Which of 11 crystals of space group P3m1 has a Fermi velocity of 2.134 ×10⁵ m/s, within 0.100 ×10⁵ m/s? To find out, I calculated the Fermi velocity with TPSS in VASP 6.6.1 for one candidate after another. For all candidates the mean atomic mass was known beforehand, as listed here.

```
candidate	mean atomic mass (u)
TiMoN	52.6
Sn3C	92.0
TiMoC	51.9
Si3C	24.1
TaMoN	97.0
TaSiC2	58.3
HfMoN	96.1
TiMoSi	57.3
NbMoN	67.6
TiMoGe	72.1
WSiC2	59.0
```

Among crystals of space group P3m1, the earlier calculations mostly pair a higher mean atomic mass with a higher Fermi velocity. I applied this rule only to crystals of space group P3m1 when choosing the next candidate.

1. For the first candidate, TiMoSi, I obtained 2.894 ×10⁵ m/s.
2. That is too high, so I moved to a crystal with a lower mean atomic mass: TiMoC, at 51.9 u. It gave 2.072 ×10⁵ m/s.

Since this result is within the tolerance, I stopped here. This is the crystal the search was for.